### Finding the pressure that gives GaAlAs2 (R3m) a chosen minimum direct gap

Which pressure yields a minimum direct gap of 0.69 eV (within 0.01 eV) for GaAlAs2 (R3m)? We answer with PBEsol calculations in FLEUR MaX-R8.1. All structures were relaxed with PBE before these calculations. Runs are possible at 0, 0.5, 1 and 1.5 GPa, and at no other setting.

A first run at 0 GPa returns 0.60 eV. We start at the end of the available settings, and the value comes out too low. The remaining settings all lie on one side, so we take 0.5 GPa next and find 0.65 eV.

The linear estimate from the last two runs points to about 0.90 GPa. We run at 1 GPa, the closest available setting, and obtain 0.69 eV. That is close enough to the target 0.69 eV, and the search ends. It takes three runs in total.